We want the biaxial strain in the (0001) plane at which EuGeN2 (P3m1) has a strain normal to the plane of -2.1 %, give or take 0.2 %. To find it we run PBEsol calculations with VASP. What we have to work with is a fixed set of settings, namely -2, -1, +1 and +2 %.

We start at -2 %, which gives 2.1 %. What we have so far is too high. Physics helps here: a crystal that is stretched in a plane usually gets thinner across it. Following that, the next setting is +1 %, and it gives -1.0 %. Drawing a straight line through the last two points puts the target near +2.1 %, so we go to +2 %, the closest available setting, and get -2.2 %. So we have hit the target of -2.1 % within the tolerance, and it took three runs in total.